Among 13 films with (110) faces, a crystal with an electron affinity of 4.679 eV, within 0.100 eV, was sought. Candidates were calculated one after another using PBE0@PBE in GPAW. All structures used here had been relaxed beforehand with PBEsol.

The following values of band gap, one per candidate, came from earlier calculations.

| candidate | crystal structure | film | band gap (eV) |
|---|---|---|---|
| CsI(110) | CsCl type | 9.6 Å | 5.1 |
| AlIn2N3(110) | – | 11 Å, Al at the surface | 1.8 |
| InAlN2(110) | I-42d | 5.0 Å | 2.5 |
| ZnSnP2(110) | I-42d | 4.0 Å | 2.5 |
| ZnCdTe2(110) | I-42d | 6.7 Å | 3.0 |
| Si2N2O(110) | Cmc2_1 | 9.4 Å | 5.9 |
| Mg2ZnGeO4(110) | – | 8 Å, Ge at the surface | 3.7 |
| SnSiO4(110) | C222_1 | 5.1 Å | 5.2 |
| Na2BrCl(110) | P4/mmm | 8.7 Å | 6.6 |
| BaS(110) | rock salt | 9.1 Å | 3.8 |
| In2PN(110) | – | 8 Å, N at the surface | 0.8 |
| CdSe(110) | zinc blende | 12.9 Å | 2.6 |
| BAs(110) | zinc blende | 6.8 Å | 1.8 |

The choice was guided by earlier results for films with (110) faces: in most of them, a larger band gap came with a smaller electron affinity.

The first calculation, for InAlN2(110), gave 3.781 eV. Being too low, the value called for a crystal with a smaller band gap. AlIn2N3(110), at 1.8 eV, was chosen and gave 4.665 eV. This crystal was within the tolerance of the target, and the search ended after two runs.